For ScAuGe (P4/nmm), runs with PBE in VASP 6.6.1 search for the thickness of a film with (100) faces that brings the mean nearest-neighbour distance to 2.734 Å, within 0.002 Å. Runs are possible only at 4.8, 7.1, 9.5 and 11.9 Å.

First run: 7.1 Å, giving 2.722 Å. One point cannot show which way raises the value, so a second run is made at 4.8 Å: 2.695 Å. Wrong direction. Turning to the other side, a run at 11.9 Å gives 2.735 Å. This falls within the tolerance, so the search for 2.734 Å ends with three runs.

The table gives every run in order of execution.

| thickness (Å) | mean nearest-neighbour distance (Å) |
|---|---|
| 7.1 | 2.722 |
| 4.8 | 2.695 |
| 11.9 | 2.735 |